Screening of crystals that contain yttrium by volume per atom

A volume per atom of 11.80 Å³, within 0.60 Å³, was sought among 12 crystals that contain yttrium by calculating one candidate at a time with PBE in GPAW. Each candidate's mean atomic mass, known beforehand, is shown below.

```json
[
  {"candidate": "Y2CdP2Br2 (R3m)", "mean atomic mass (u)": 73.14},
  {"candidate": "YSc2N3 (C2/m)", "mean atomic mass (u)": 36.81},
  {"candidate": "Y2Si2O7 (C2/m)", "mean atomic mass (u)": 31.45},
  {"candidate": "Y2MgC2 (P-6m2)", "mean atomic mass (u)": 45.23},
  {"candidate": "YGaP2 (P3m1)", "mean atomic mass (u)": 55.14},
  {"candidate": "Y2Al5BN8 (P3m1)", "mean atomic mass (u)": 27.22},
  {"candidate": "YZnAsO (P4/nmm)", "mean atomic mass (u)": 61.30},
  {"candidate": "Y4Pd4SiBi (P4/m)", "mean atomic mass (u)": 101.84},
  {"candidate": "YScAl2N4 (P3m1)", "mean atomic mass (u)": 30.48},
  {"candidate": "YCoC2 (Amm2)", "mean atomic mass (u)": 42.97},
  {"candidate": "LaYAl2O6 (Fm-3m)", "mean atomic mass (u)": 37.78},
  {"candidate": "LaYCdO4 (I4mm)", "mean atomic mass (u)": 57.75}
]
```

Among crystals that contain yttrium, a higher mean atomic mass has been found in earlier results to go mostly with a larger volume per atom, and the choice of candidates was guided accordingly. For Y2CdP2Br2, the first candidate, the calculation gave 29.91 Å³. As the value exceeded the target, Y2Al5BN8, whose mean atomic mass is lower at 27.22 u, was calculated next and gave 11.85 Å³. Since the result corresponds to the target of 11.80 Å³, this crystal was taken as the one sought.